Out of 11 crystals of space group Im-3m, which one comes to a density of 5.5 g/cm³, within 0.4 g/cm³? We check the candidates one after another with PBE in VASP. The mean atomic mass of every candidate is already known:

```
candidate	mean atomic mass (u)
Bi4Te	193
Na4Sb	43
SnC4	33
Be	9
TaAl4	58
Ta4Cu	157
Si3Bi	73
Hf4Cd	165
Ta4Ga	159
CsLa4	138
Lu3Au	180
```

For crystals of space group Im-3m, earlier results show that mean atomic mass and density tend to rise together: a higher mean atomic mass mostly means a higher density. We use this to pick the next candidate. First up is Lu3Au, and its density is 10.8 g/cm³. The result is above the target, so we turn to a crystal with a lower mean atomic mass, namely Si3Bi (73 u), which gives 5.8 g/cm³. After two runs, Si3Bi hits the target with 5.8 g/cm³.